**Setting the density of HfTiSi2Ge2 (F222) through the strain along [100] under uniaxial stress**

At what strain along [100] under uniaxial stress does the density of HfTiSi2Ge2 (F222) come to 7.73 g/cm³, within 0.01 g/cm³? The runs below, done with PBEsol in VASP 6.6.1, answer this. Keep in mind that we can run it at -3, -2, -1 and 0 %, and at no other setting.

The first run, at −1 %, gave 7.63 g/cm³. The value so far is too low. Since stretching a crystal usually lowers its density, the next setting belongs on the side that corrects this, so I tried −2 %, which gives 7.68 g/cm³. Drawing a straight line through the last two results puts the target at roughly −3.0 %. The closest setting I could use was −3 %, and it gave 7.73 g/cm³. This result is close enough to 7.73 g/cm³, so no further runs are needed. The search took three runs in total.